### Finding the pressure that gives RbLiTa2O6 (Fm-3m) a target lattice parameter a

To find the pressure at which RbLiTa2O6 (Fm-3m) has a lattice parameter a of 7.890 Å (within 0.006 Å), I ran a series of AM05 calculations in SIESTA. It should be said that the calculations are restricted to 0, 2.5, 5, 7.5 and 10 GPa.

At 2.5 GPa, the calculation gives 7.924 Å. Because pressure usually shortens the lattice parameters, and the current value is too high, the appropriate next step is 7.5 GPa. The run there gives 7.866 Å. A straight line through the last two runs reaches the target at about 5.4 GPa. The nearest available setting is 5 GPa, which gave 7.894 Å. That is close enough to the target of 7.890 Å, and the search concludes after three runs.